We now use the unnamed code and r2SCAN to find out at what pressure the density of Sr2ZrTiO6 (P4/mmm) comes to 5.24 g/cm³, allowing a tolerance of 0.01 g/cm³. Runs are possible at 0, 2, 4 and 6 GPa, and at no other settings in between or beyond these.

At 0 GPa, the first run comes out at 5.18 g/cm³.

So far the value is too low. Since pressure raises the density, the next setting to try is 4 GPa, which gives 5.30 g/cm³.

A straight line through the last two runs reaches the target at about 2.0 GPa. The nearest setting available is 2 GPa, which gives 5.24 g/cm³.

The result is close enough to the target value of 5.24 g/cm³, so no further runs are needed.